# Minimum direct gap across films that contain aluminium: a search for a target value

The target is a minimum direct gap of 1.542 eV, with a tolerance of 0.040 eV. We compute candidates from 11 films that contain aluminium one after the other, using r2SCAN in VASP 6.6.1.

For each candidate, the mean nearest-neighbour distance is known from earlier calculations. The table lists these values.

```
candidate         crystal structure    film  mean nearest-neighbour distance (Å)
Al2BAsP2(100)                  Imm2   3.7 Å                                 2.06
AlGa2Sb3(11-20)                P3m1   8.8 Å                                 2.65
AlGa2As3(010)                Cmc2_1   6.9 Å                                 2.40
AlAs(110)               zinc blende  18.1 Å                                 2.44
Al3GaInP5(11-20)                R3m   7.8 Å                                 2.35
Ga3AlAs4(11-20)                P3m1   8.0 Å                                 2.42
AlInAs2(11-20)                 P3m1   6.2 Å                                 2.49
AlBN2(11-20)                    R3m   5.7 Å                                 1.55
Al2InSb3(010)                  Imm2  20.2 Å                                 2.69
Al2GaAsP2(11-20)               P3m1   5.9 Å                                 2.35
AlP(11-20)                 wurtzite   9.7 Å                                 2.33
```

Among films that contain aluminium, a larger mean nearest-neighbour distance has mostly gone together with a smaller minimum direct gap in earlier results, and the search makes use of this.

1. The search opens with Al3GaInP5(11-20). Its minimum direct gap is 1.863 eV.
2. To lower the result, we pick AlInAs2(11-20), whose mean nearest-neighbour distance is larger at 2.49 Å. The calculation gives 1.540 eV.

That is within the tolerance, so the search has found its crystal.